At which biaxial strain in the (111) plane does the mean nearest-neighbour distance of GaAs (zinc blende) come to 2.44 Å, within a tolerance of 0.01 Å? Calculations with PET-OMat-S, carried out in UPET, are used to answer this. Runs were possible at -4.5, -3, -1.5 and 0 % only, and the discussion below is confined to these settings.

Beginning at 0 %, the first run returns 2.49 Å.

At −1.5 %, the calculation gives 2.47 Å. This setting was selected because the preceding value was too high and because stretching a crystal usually moves its atoms apart.

The previous step brought the value closer to the target without reaching it. Continuing in the same direction, a run at −4.5 % yields 2.42 Å.

Drawing a straight line through the two most recent results, the target would be met at approximately −3.3 %. The calculation is therefore made at −3 %, the nearest available setting, and gives 2.44 Å.

This is sufficiently close to the target value of 2.44 Å, and the search ends here.